Among 13 crystals that contain platinum, one with a maximum atomic spin moment of 3.726 μB within 0.100 μB is sought. The calculations use PBEsol in VASP, one candidate at a time. Earlier calculations already provide mean nearest-neighbour distance for all candidates, summarised in this table.

| candidate | structure | mean nearest-neighbour distance (Å) |
|---|---|---|
| AlCoPt | P3m1 | 2.4745 |
| Fe3Co2Pt | P-3m1 | 2.4341 |
| FeNi3Pt4 | P4mm | 2.5684 |
| MnCo3Ni2Pt2 | C2/m | 2.5433 |
| Fe4Ni5Pt | P2/m | 2.4616 |
| MnNi3PdPt3 | P4mm | 2.5347 |
| MnFe2Pd4Pt5 | Pmm2 | 2.7035 |
| EuPt3 | Fm-3m | 2.8465 |
| Co2Pd5Pt | P4/mmm | 2.6862 |
| Fe3Ni4Pt | R-3m | 2.5218 |
| MnFeCoPt | Pmm2 | 2.4482 |
| CoNi3Pt2 | Cm | 2.5196 |
| Co3PtGeS2 | R-3m | 2.2598 |

Earlier results for crystals that contain platinum show that those with a larger mean nearest-neighbour distance mostly have a larger maximum atomic spin moment. This guides the choice among the candidates.

A first calculation on FeNi3Pt4 yields 3.003 μB.

Too low. Next is MnFe2Pd4Pt5, whose mean nearest-neighbour distance of 2.7035 Å is larger, with a result of 3.720 μB.

Being within the tolerance, this crystal concludes the search.